At which pressure does the lattice parameter c of ZrTa3Si4 (Pmm2) reach 4.603 Å, within 0.008 Å? Calculations with PBEsol in VASP 6.6.1 answer this question. Runs are restricted to 0, 1.5, 4.5 and 6 GPa, and no intermediate settings can be computed.

The first run, at 0 GPa, gives 4.831 Å. It is known that pressure usually shortens the lattice parameters. As the current value is too high, the next setting is 1.5 GPa, and it gives 4.806 Å. Right direction, not far enough. Going further, to 6 GPa, gives 4.582 Å. With the target bracketed by 1.5 GPa and 6 GPa, the run at 4.5 GPa follows, giving 4.601 Å. This lies within the tolerance, and the search ends here. Between the runs, interpolation gives about 4.47 GPa for exactly 4.603 Å.